Question: at which share of S replaced by Te does the lattice parameter a of InBiS3 (R3m) reach 6.988 Å, within 0.050 Å? We answer it with calculations using rVV10 in Quantum ESPRESSO 7.5. The available settings are 0, 33.3, 50, 83.3 and 100 %. There are no runs at any other setting.

At 33.3 %, the result is 7.154 Å.

Too high, and one run alone gives no direction. At 83.3 % the result is 7.477 Å.

A linear estimate from the last two runs gives about 8 %. The closest available setting is 0 %, and it gives 6.886 Å.

The results for 0 % and 33.3 %, two neighbouring settings, lie on either side of 6.988 Å. Neither is within the tolerance. Closest is 0 %, at 6.886 Å. Joining the two results with a straight line, the target is reached at about 13 %.